For NbMo (Cmmm), I determine with PET-OMat-S calculations in UPET the biaxial strain in the (100) plane at which the minimum optical phonon frequency comes to 171.8 cm⁻¹ within 1.0 cm⁻¹. Only the settings -1.5, 0, +1.5 and +3 % could be computed, so the answer has to be chosen from among them.

At 0 %, the first calculation yields 181.4 cm⁻¹.

The value so far exceeds the target. To find the right direction, I make a second run at +1.5 % and find 175.1 cm⁻¹.

The change was in the right direction yet too small. I move further, to +3 %, and obtain 169.8 cm⁻¹.

I end this search without a suitable setting. The target of 171.8 cm⁻¹ falls between the results of the neighbouring settings +1.5 % and +3 %, and both lie outside the tolerance. The better of them is +3 %, giving 169.8 cm⁻¹. A straight-line estimate between them puts the target near +2.4 %.

Below, the runs appear in the order of their execution.

| strain (%) | min. optical phonon at Γ (cm⁻¹) |
|---|---|
| 0 | 181.4 |
| 1.5 | 175.1 |
| 3 | 169.8 |